### Which of the crystals of four elements has the wanted volume per atom?

To find which of 11 crystals of four elements has a volume per atom of 19.1 Å³ within 0.8 Å³, we run PBE calculations in SIESTA 5.4.2, one candidate at a time.

Each candidate's mean atomic mass is known in advance, as the following table shows.

| candidate | structure | mean atomic mass (u) |
|---|---|---|
| NiPt5SiGe2 | Pm | 134.16 |
| TaNbVC3 | P3m1 | 60.14 |
| LuGa2InO6 | P-3m1 | 52.52 |
| SrCaNb2O6 | P4/mmm | 40.95 |
| TiAlSb2O6 | Pmm2 | 41.44 |
| ScInTeS2 | Imm2 | 70.30 |
| Na2LiTlF6 | Fm-3m | 37.13 |
| NiRuSiGe | P2_1/m | 65.12 |
| Ba3CdP2O | P4/mmm | 86.05 |
| LiMgAuSn | F-43m | 86.73 |
| La2Al6AuPt | Cm | 83.18 |

Earlier results for crystals of four elements show that those with a higher mean atomic mass mostly have a larger volume per atom, which helps guide the choice here.

The search opens with Na2LiTlF6, and its volume per atom is 14.5 Å³. The value falls short, so we move to TaNbVC3, with a higher mean atomic mass of 60.14 u, and obtain 10.6 Å³. The outcome for TaNbVC3 runs against the rule of thumb, so the mean atomic mass cannot be all that matters. We proceed with the remaining candidates. With the result below the target, we try LiMgAuSn, whose mean atomic mass of 86.73 u is higher. Its result is 18.9 Å³. That makes it the crystal the search was after, and it ends after three runs.